### Screening crystals of space group P-6m2 by net spin moment per atom

Which of 11 crystals of space group P-6m2 has a net spin moment per atom of 0.736 μB, within 0.040 μB? We answer this by calculating the net spin moment per atom with LDA in GPAW 26.7.0, one candidate after the other. For each candidate, the volume per atom is already available from earlier calculations. The values are as follows.

| candidate | volume per atom (Å³) |
|---|---|
| ZnCoO2 | 10.656 |
| Co4Cu3Ag | 11.213 |
| NbReS4 | 17.191 |
| ZnFeO2 | 10.906 |
| ReMoTe4 | 23.738 |
| InTlCo4 | 13.220 |
| Y2MnNiO6 | 11.595 |
| MnZnO2 | 11.421 |
| CoNiRu2 | 11.632 |
| Co4CuAg3 | 12.608 |
| Co7Ge4 | 11.504 |

For crystals of space group P-6m2, earlier results suggest that the net spin moment per atom is mostly smaller when the volume per atom is larger. The choice of candidates follows this trend. The first candidate is NbReS4, and its net spin moment per atom comes out as 0.000 μB. Since the value is too low, we pick ZnCoO2, whose volume per atom is smaller at 10.656 Å³. The calculation gives 0.724 μB. Its result is within the tolerance, so the search stops here with this crystal as the answer.